Which of 12 crystals of space group R-3m has an effective electron mass of 0.13 mₑ, within 0.02 mₑ? The effective electron mass is calculated with rev-vdW-DF2 in CP2K, one candidate at a time.

Previous work has computed the band gap for each candidate. The table collects these values.

```
candidate   band gap (eV)
HfGe5N8             0.673
SrCaBr4             3.784
SrAs2C              0.704
SrCN2               2.965
Mg3ZnSe4            0.675
Pb8Te4SeS3          0.526
ScAlN2              0.772
ScGaN2              1.496
Li4NCl              1.822
AlIn3N4             0.506
Cs4HgP2             0.599
YAlN2               0.674
```

For crystals of space group R-3m, the band gap and the effective electron mass tend to rise together. Earlier results show that a larger band gap mostly means a larger effective electron mass. The search follows that hint. We start with SrCN2. The calculation gives 0.59 mₑ. This is above the target. A candidate with a smaller band gap should help, and AlIn3N4 has one, at 0.506 eV. Its result is 0.10 mₑ. A straight line through the last two results puts the target at a band gap of about 0.657 eV. Of the candidates left, HfGe5N8 comes nearest, at 0.673 eV. It gives 0.13 mₑ. It lies within the tolerance, so this is the crystal that was sought. The search took three runs.